The target is a mean nearest-neighbour distance of 2.600 Å, within 0.020 Å, among 12 crystals that contain iron. Calculations with MS2 in VASP 6.6.1 were done for one candidate at a time. For each candidate, the known mean atomic mass is shown in the table below.

| candidate | structure | mean atomic mass (u) |
|---|---|---|
| FePb | P2_13 | 132 |
| FeMo2 | CdI2 type | 83 |
| FeSi | P2_13 | 42 |
| FePd | R-3m | 81 |
| V6FeNi | Pm-3 | 53 |
| Fe5Co3NiPt | P4mm | 71 |
| BaFe2As2 | I4/mmm | 80 |
| FeNi | R-3m | 57 |
| FePd | CsCl type | 81 |
| Zr2Fe | I4/mcm | 79 |
| BaFeO3 | cubic perovskite | 48 |
| V6FeAu | Pm-3 | 70 |

The choice of candidates was guided by earlier results for crystals that contain iron, in which a higher mean atomic mass is mostly accompanied by a larger mean nearest-neighbour distance. First, BaFeO3 was calculated, and the result is 2.118 Å. The value is below the target, so the next candidate has a higher mean atomic mass. This is FePb (132 u), which gives 2.702 Å. Since the result is too high, I moved to FeMo2, whose mean atomic mass is lower at 83 u, and this gives 2.595 Å. This is close enough to 2.600 Å to meet the tolerance, so this crystal is the one that was wanted.